Among 15 films that contain cadmium, one with an ionisation energy of 4.89 eV is sought, within 0.05 eV. The candidates are calculated one by one with PBEsol in GPAW.

The table below lists the band gap of each candidate. These values come from earlier calculations.

| candidate | crystal structure | film | band gap (eV) |
|---|---|---|---|
| Cd5HgTe3Se3(010) | Cm | 13.4 Å | 0.829 |
| CdTe(110) | zinc blende | 7.0 Å | 1.515 |
| CdPb2SeS2(10-10) | P-3m1 | 3.6 Å | 0.440 |
| SrCd2SbP(11-20) | P3m1 | 9.0 Å | 0.508 |
| MgCd3Ge4N8(010) | – | 14 Å, Mg at the surface | 1.102 |
| Cd2AsBr(11-20) | P3m1 | 8.9 Å | 0.820 |
| MgCdS2(110) | P4/mmm | 10.6 Å | 0.352 |
| CdGeP2(110) | I-42d | 8.1 Å | 0.838 |
| CdAs(010) | Pbca | 7.8 Å | 0.669 |
| Na2CdSnSe4(010) | C2/m | 6.0 Å | 0.676 |
| CdHg2S3(11-20) | P3m1 | 4.2 Å | 1.464 |
| CdCu2GeSe4(100) | I-42m | 8.6 Å | 0.733 |
| Na2CdSnTe4(100) | I-42m | 4.1 Å | 1.327 |
| CdHgS2(100) | Pmn2_1 | 6.2 Å | 1.663 |
| Cd4Se3S(010) | Cm | 10.6 Å | 1.452 |

The choice of candidate relies on earlier results for films that contain cadmium. In those results, the ionisation energy is mostly higher where the band gap is larger.

For CdCu2GeSe4(100), the first candidate, the ionisation energy is 5.49 eV. The result is above the target. The next candidate should have a smaller band gap. That is MgCdS2(110), at 0.352 eV, which gives 4.89 eV. This crystal is the one that was searched for.